Finding a target band gap among crystals of space group P3m1

Our goal is a band gap of 1.18 eV, within 0.05 eV, among 10 crystals of space group P3m1. We run WC in FLEUR on one candidate at a time. The geometries come from an earlier relaxation with PBEsol. The following table gives the known mean atomic mass for each candidate.

\begin{tabular}{lr}
\hline
candidate & mean atomic mass (u) \\
\hline
Mg4TeS3 & 40.12 \\
InAlSb2 & 96.33 \\
CaHfS3 & 62.95 \\
YAlGaN3 & 37.94 \\
CoRh & 80.92 \\
Al6AsP5 & 32.64 \\
SiGe5 & 65.21 \\
AlCo & 42.96 \\
AlGaBP3 & 33.41 \\
Al2CuRh & 55.10 \\
\hline
\end{tabular}

The choice is guided by what earlier results show for crystals of space group P3m1: where the mean atomic mass is higher, the band gap is mostly smaller. The search begins with Al2CuRh. Its band gap is 0.00 eV. Too low. We pick Al6AsP5, whose mean atomic mass is lower at 32.64 u, and obtain 1.16 eV. This is the crystal we were looking for, so the search stops here.